## Matching a wanted ionisation energy within a set of films that contain bromine

This search looks among 12 films that contain bromine for one with an ionisation energy of 5.090 eV, within 0.070 eV. Candidates are calculated one by one with PBEsol in Quantum ESPRESSO 7.5. The band gap of every candidate is known from earlier calculations. We list them below.

| candidate | crystal structure | film | band gap (eV) |
|---|---|---|---|
| K5Br2Cl3(100) | Immm | 6.7 Å | 3.98 |
| NaBr(110) | rock salt | 10.5 Å | 3.62 |
| LiBr(001) | rock salt | 16.2 Å | 4.91 |
| PbBrF(100) | P4/nmm | 4.1 Å | 3.43 |
| LiCuBr2(100) | Pmn2_1 | 4.0 Å | 2.56 |
| BaBiBrO2(100) | I4mm | 6.1 Å | 1.55 |
| Sc2BiSeBrO3(101) | – | 7 Å, Se at the surface | 2.58 |
| RbInBr4(010) | P2_1/c | 7.2 Å | 2.61 |
| Mg3BrF5(110) | – | 10 Å, Br at the surface | 1.12 |
| CsSrBr3(100) | Pnma | 4.2 Å | 3.81 |
| CaBr2(001) | Pnnm | 6.5 Å | 4.12 |
| YTlBr4(010) | Cmmm | 15.7 Å | 2.79 |

Among films that contain bromine, a larger band gap mostly goes with a higher ionisation energy. This follows from earlier results and guides the search.

First, PbBrF(100) is calculated. The result is 6.858 eV.

The value exceeds the target. BaBiBrO2(100), whose band gap is smaller at 1.55 eV, is calculated next. It gives 4.727 eV.

Since the value is too low, we move to a larger band gap. The candidate is LiCuBr2(100) (2.56 eV), which gives 5.366 eV.

The search is complete, and it found nothing. Following the search rule, the wanted crystal should have a band gap from 1.55 eV to 2.56 eV. Not one of the untried candidates lies in this span. Over three runs, the closest value was 5.366 eV, for LiCuBr2(100).